This search looks for the biaxial strain in the (001) plane at which the volume per atom of Zr3HfO8 (P-4m2) comes to 11.13 Å³, within 0.02 Å³. Each run uses PBE in CP2K 2026.2. Only the values -2.4, -1.6, -0.8 and 0 % can be sampled in the calculations.

The search begins at 0 %, which gives 11.41 Å³.

The value so far is too high. We know that stretching a crystal usually gives it more volume. The next run therefore used -1.6 %. It gave 11.13 Å³.

At -1.6 %, the value is 11.13 Å³. This meets the target of 11.13 Å³. The search took two runs.